Runs with PBE in VASP are used to find the biaxial strain in the (110) plane at which InCuTe2 (I-42d) reaches a mean nearest-neighbour distance of 2.678 Å. A deviation of up to 0.001 Å is accepted. Runs are possible only at 0, +0.75, +1.5 and +2.25 %.

The first run, at 0 %, gives 2.672 Å. The value so far is too low. We know that stretching a crystal usually moves its atoms apart. This points to +0.75 % as the next setting. It gives 2.678 Å. This is close enough to the target of 2.678 Å. The search is complete.